## Finding the share of Ta replaced by Zr that gives TaSi2 (Fddd) a desired lattice parameter c

The question here is at which share of Ta replaced by Zr the lattice parameter c of TaSi2 (Fddd) reaches 8.6810 Å, within 0.0080 Å. Calculations with r2SCAN in the unnamed code are used to answer it. Calculations are available only at the following settings: 0, 6.25, 12.5 and 25 %.

The search opens with a run at 0 %, which gives 8.6074 Å. The opening run was placed at the edge of the range of settings. Its result fell short of the target, which leaves only the settings on one side to explore. Moving to 12.5 % gives 8.6552 Å.

Following a straight line through the previous two results leads to about 19.2 %, so the next run is at 25 %. It gives 8.6969 Å. No available setting reaches the target of 8.6810 Å within the tolerance. The neighbouring settings 12.5 % and 25 % give results on either side of the target, but both fall outside it. The closest is 25 %, with 8.6969 Å. A straight line between the two results would reach the target at about 20.2 %.

For reference, all of the runs discussed so far are collected in the following table in the order in which they were made.

\begin{tabular}{lr}
\hline
share replaced (\%) & c (Å) \\
\hline
0 & 8.6074 \\
12.5 & 8.6552 \\
25 & 8.6969 \\
\hline
\end{tabular}